**Finding the share of K replaced by Rb at which KBr (rock salt) reaches a target entropy at 298 K**

At which share of K replaced by Rb does the entropy at 298 K of KBr (rock salt) come to 47.9 J/(K·mol of atoms), within 0.3 J/(K·mol of atoms)? This was determined from PBEsol calculations in Quantum ESPRESSO. Only the settings 0, 25, 50, 75 and 100 % are accessible in the present set of runs.

A first calculation at 100 % results in 54.1 J/(K·mol of atoms). 50 % was tried next, because the first run, made at the end of the range of settings, gave a value that was too high and left candidates on one side only. It gave 51.4 J/(K·mol of atoms). Because the previous step did not go far enough, the next run was at 25 %. It gives 49.7 J/(K·mol of atoms). The last step went in the right direction but not far enough, so we continued to 0 %, which gives 47.8 J/(K·mol of atoms). The target is thus reached at 0 %, with 47.8 J/(K·mol of atoms), after four runs.